The strain along [11-20] under uniaxial stress at which the phonon-limited electron mobility at 300 K across the stress of AlB2N3 (P3m1) reaches 385 cm²/(V s) within 1 cm²/(V s) is sought. It is determined by r2SCAN calculations with VASP 6.6.1. The mobility also draws on other calculations: HSE06 bands from VASP, and GGA electron–phonon couplings from Quantum ESPRESSO. Results can be obtained at -0.5, 0, +0.5 and +1 % and at no intermediate or additional settings.

Starting at 0 %, the result is 377 cm²/(V s). Since the result is too low and one run does not show the direction, +1 % is tried next. The result is 364 cm²/(V s). From a straight line through the last two results, the target is expected at about −0.62 %. The run at −0.5 %, the nearest possible, gives 385 cm²/(V s). With this, 385 cm²/(V s) is matched within the tolerance after three runs, and the search is closed.